# Finding the biaxial strain in its plane that gives WTe2 (single layer) a wanted minimum direct gap

The question here concerns WTe2 (single layer): what biaxial strain in its plane brings its minimum direct gap to 0.916 eV, give or take 0.020 eV? Calculations with LDA, carried out in FLEUR MaX-R8.1, provide the answer. The structures used here were not relaxed with the same method but had been relaxed beforehand with PBEsol. For this question we are restricted to runs at 0, +1, +2 and +3 %.

The search opens with a run at 0 %, and the result is 1.217 eV. With the first setting at the end of the range giving a value that is too high, there is only one direction left in which to look. The search therefore continues with +2 %, which yields 0.999 eV. If the last two results are joined by a straight line, the target falls at about +2.8 %. The closest setting on offer is +3 %, which gives 0.906 eV. Since this is within the tolerance, no further runs are needed, and the search ends after three runs.